The goal is a density of 4.370 g/cm³ for Na2TiMoO6 (R3), within 0.020 g/cm³. We vary the biaxial strain in the (0001) plane and calculate with PET-OMAD-S in UPET. Calculations are available only at -3, -1.5, 0, +1.5 and +3 %.

The search begins at +3 %, with a result of 4.022 g/cm³. Because stretching a crystal usually lowers its density, a result that is too low points to +1.5 %. That setting gives 4.113 g/cm³. A linear estimate from the last two runs gives about -2.7 %. We run at -3 %, the closest setting, and obtain 4.373 g/cm³. This value is close enough to 4.370 g/cm³. The search is complete after three runs.